**Search over biaxial strain in the (11-20) plane for a set mean nearest-neighbour distance in MgPbSeS (R3m)**

Calculations with PBE, run in Quantum ESPRESSO 7.5, are used to find the biaxial strain in the (11-20) plane at which MgPbSeS (R3m) has a mean nearest-neighbour distance of 2.79 Å to within 0.01 Å. Only the following settings can be calculated: -2.4, -1.6, -0.8 and 0 %.

A first run at -0.8 % yields 2.77 Å.

Current value: too low. As stretching a crystal usually moves its atoms apart, the search turns to 0 %, which returns 2.80 Å. That meets the target of 2.79 Å within the tolerance, and the search stops after two runs.